The aim is to find, among 11 crystals that contain arsenic, a crystal whose density is within 0.100 g/cm³ of 5.062 g/cm³. Each candidate is calculated in turn with PBE in GPAW 26.7.0.

The table gives the known mean atomic mass of each candidate.

```
candidate,structure,mean atomic mass (u)
CaMgAsBr,Pmm2,54.80
Al4SbAs3,P-43m,56.81
RbCd2AsS,I-4m2,83.45
BaAs2,P6/mmm,95.72
Sr2AgAuAs2,P-6m2,104.99
GaCuAsF,I2_12_12_1,56.80
AgAs2,Pa-3,85.90
Sr2Pb2As3Cl3,Cm,92.08
Al2GaBAs4,Cm,54.27
HfCo3Ir3As4,Amm2,111.97
Ga3SbAs2,Cm,80.13
```

The choice uses the trend found earlier for crystals that contain arsenic: a higher mean atomic mass mostly comes with a higher density.

For the first candidate, BaAs2, the density is 5.474 g/cm³.

Being too high, the result calls for a lower mean atomic mass. AgAs2, with 85.90 u, gives 6.742 g/cm³.

The result for AgAs2 runs against the rule of thumb and lies further from the target, so more than the mean atomic mass matters. We continue. A lower mean atomic mass should lower the result, so Ga3SbAs2 (80.13 u) is calculated next, giving 5.127 g/cm³.

This is the crystal sought, and the search ends.